It is to be determined which of 8 crystals of space group P-3m1 reaches a mean nearest-neighbour distance of 2.89 Å, with a tolerance of 0.02 Å. The calculations are run one candidate at a time in the unnamed plane-wave code, with r2SCAN.

Already available for all candidates is the mean atomic mass, as listed below.

```
candidate     mean atomic mass (u)
Zr2GeO6                      39.01
YGa2N3                       45.06
Sr5Ta2Nb2O15                 51.07
NiCuSn2                      89.91
TiTa                        114.41
Ti3PO2                       34.43
BaSr2Hf3O9                   66.14
HfMoN2                       75.61
```

For crystals of space group P-3m1, earlier results indicate that the mean nearest-neighbour distance is mostly larger when the mean atomic mass is higher. This trend was applied when selecting candidates. A first calculation for NiCuSn2 yields 2.57 Å. The result is below the target. TiTa, whose mean atomic mass is higher (114.41 u), is calculated next, and 2.88 Å is obtained. This crystal matches the target of 2.89 Å within the tolerance and is taken as the result of the search.